Among 9 crystals that contain titanium, which has a net spin moment per atom of 0.269 μB, within 0.007 μB? To find out, we calculated the net spin moment per atom of one candidate at a time with PW91 in GPAW. The geometries entering these calculations come from a prior relaxation with PBE. The table below gives the density of states near the Fermi level for each candidate, as obtained in earlier calculations.

```
candidate           DOS within 0.2 eV of the Fermi level (states/eV per atom)
TiAl3O6 (R3)                                                            0.447
TiVO4 (I-4m2)                                                           0.554
HfTiCoSi2 (I-4m2)                                                       0.803
TiVCrN3 (P3m1)                                                          0.498
ZrTiCoSi2 (I-4m2)                                                       0.877
TiIn3O6 (R3)                                                            0.352
TiGa3O6 (R3)                                                            0.399
LaTiRuSnO6 (F-43m)                                                      0.347
TiCo4W (F-43m)                                                          1.596
```

Earlier results for crystals that contain titanium show that those with a higher density of states near the Fermi level mostly have a larger net spin moment per atom. We use this to guide the choice of candidates.

The search begins with TiVO4. Its net spin moment per atom is 0.163 μB. Since the result is too low, we moved to a higher density of states near the Fermi level and calculated ZrTiCoSi2 (0.877 states/eV per atom), obtaining 0.240 μB. The result falls short of the target, which points to a crystal with a higher density of states near the Fermi level. For TiCo4W, with 1.596 states/eV per atom, the value is 0.265 μB. That matches the target of 0.269 μB, so this is the crystal sought, found after three runs.